### Matching a target ionisation energy within a set of films that contain germanium

The question here is which of 10 films that contain germanium has an ionisation energy of 9.172 eV, within 0.090 eV, where the ionisation energy is calculated with HSE06 in VASP 6.6.1 one candidate at a time. Before these calculations, all structures were relaxed with r2SCAN.

Earlier calculations already give the band gap of each candidate, as listed in the table below.

```
candidate          crystal structure             film  band gap (eV)
GeSn4Te4Se(11-20)                R3m            8.7 Å            1.1
AlGeP(11-20)                    P3m1            7.8 Å            1.1
HfNiGe(110)             half-Heusler           12.3 Å            0.4
Si2GeN4(010)                  P2_1/m            5.9 Å            2.9
GeSnSb2Te5(010)                   Cm           12.4 Å            0.9
HfGeN2O(010)                      Cc           12.3 Å            3.0
Si2Ge3Sn(100)                 Pmn2_1  8.1 Å, H-capped            1.8
ZnGeN2(11-20)                    R3m            9.6 Å            1.4
GeO2(001)                   P4_12_12            7.2 Å            4.0
MgGeP2(010)                   Pna2_1           16.3 Å            2.1
```

To pick candidates, we rely on what earlier results for films that contain germanium show: those with a larger band gap mostly also have a higher ionisation energy.

For MgGeP2(010), the first candidate, the calculation yields 5.895 eV.

Below target. A candidate with a larger band gap is taken: GeO2(001), band gap = 4.0 eV, giving 9.165 eV.

That matches the target of 9.172 eV closely enough, and this crystal is the one the search was after.